We seek the strain along [100] under uniaxial stress at which ZrTiSi2 (Pmc2_1) has a density of 5.103 g/cm³. A deviation of 0.004 g/cm³ is accepted. The density is calculated with LDA, using VASP. Only the settings -2, -1, 0, +1 and +2 % can be computed. Values between them are not available.

The search starts at 0 %, which gives 5.150 g/cm³.

The current value is too high. We recall that stretching a crystal usually lowers its density. This points to +2 % as the next setting, and the calculation gives 5.105 g/cm³. The result is close enough to 5.103 g/cm³. The search is complete after two runs.